# The biaxial strain in the (001) plane at which Si2GeO6 (C2) reaches a given density

At which biaxial strain in the (001) plane does the density of Si2GeO6 (C2) reach 2.912 g/cm³, within 0.008 g/cm³? Calculations with rigid-ion Morse in LAMMPS answer this. Only a discrete set of settings can be examined here, namely 0, +0.75, +1.5 and +2.25 %.

At 0 %, the starting point, the result is 3.019 g/cm³. It helps here to recall that stretching a crystal usually lowers its density. The value obtained so far is too high, so the next run uses +0.75 %, on the side this indicates, and yields 2.977 g/cm³. A linear estimate from the last two runs places the target near +1.91 %. We take the nearest available setting, +2.25 %, and obtain 2.895 g/cm³. The results at +0.75 % and +2.25 % now bracket the target. A run at +1.5 %, between them, gives 2.936 g/cm³. The available settings do not allow the target of 2.912 g/cm³ to be met within the tolerance. The two neighbouring settings +1.5 % and +2.25 % bracket it, and +2.25 % comes nearer, with 2.895 g/cm³. A straight line between their results meets the target at about +1.94 %.

Taken together, the runs just described form the sequence shown in the table below.

```
strain (%)  density (g/cm³)
0                     3.019
0.75                  2.977
2.25                  2.895
1.5                   2.936
```